# Which biaxial strain in the (001) plane puts the band gap of TiSnPb2O6 (Fm-3m) where I want it

Target for TiSnPb2O6 (Fm-3m): a band gap of 2.473 eV, within 0.008 eV. I change the biaxial strain in the (001) plane and calculate each setting with PBEsol in the unnamed code. The settings open to me are -2.25, -1.5, -0.75 and 0 %, and nothing else.

Starting at -0.75 %, I get 2.531 eV. Too high. With a single point I cannot tell the direction, so I tried 0 % as well and got 2.575 eV. The last two runs, joined by a straight line, point to about -1.74 %. The closest I can take is -1.5 %, which gives 2.478 eV. That matches 2.473 eV within tolerance. Done.